# Candidate crystals that contain cadmium for a prescribed maximum zone-centre phonon frequency without LO shift

Out of 12 crystals that contain cadmium, one is sought whose maximum zone-centre phonon frequency without LO shift equals 242 cm⁻¹ within 20 cm⁻¹. The maximum zone-centre phonon frequency without LO shift is computed candidate by candidate with PBE in VASP.

The volume per atom of every candidate is known from earlier calculations. The following table collects these values.

| candidate | volume per atom (Å³) |
|---|---|
| ZnGa4CdO8 (C2/m) | 11.342 |
| GaCdS2Cl (P2/m) | 24.067 |
| Cd4SeS3 (R3m) | 26.987 |
| NbAlCd2S6 (R3) | 21.734 |
| CdS2 (Pa-3) | 21.889 |
| MgCd2Te3 (P3m1) | 35.641 |
| MgCdS2 (P3m1) | 24.556 |
| KCdCO3F (P-6m2) | 14.701 |
| Cd3Se2S (Imm2) | 28.520 |
| Cd3Hg2Te4Se (I-4m2) | 35.160 |
| Mg4CdSe5 (R3m) | 27.472 |
| MgCdTeS (P3m1) | 29.806 |

Among crystals that contain cadmium, a larger volume per atom mostly goes with a smaller value of the maximum zone-centre phonon frequency without LO shift, according to earlier results. The search uses this relation. The search starts with Mg4CdSe5, which gives 314 cm⁻¹. The result is above the target. Moving to a larger volume per atom leads to Cd3Se2S, whose volume per atom is 28.520 Å³. The calculation gives 253 cm⁻¹. This is the crystal that was looked for. No further candidate needs to be examined.